At which strain along [001] under uniaxial stress does the band gap of FeS2 (Pnnm) reach 0.765 eV, within 0.007 eV? This was determined by LDA calculations in GPAW. The crystal structures used here had previously been relaxed with PBEsol. The available settings are limited to -1.5, 0, +1.5 and +3 %.

The search begins at 0 %, where the result is 0.836 eV.

The value is too high. To establish which way to move, a further run is made at +1.5 %, with the result 0.893 eV.

Fitting a straight line to the two most recent points suggests about -1.9 %. The closest setting that can be used is -1.5 %, where the result is 0.761 eV.

This agrees with the target of 0.765 eV within the tolerance, and the search ends after three runs.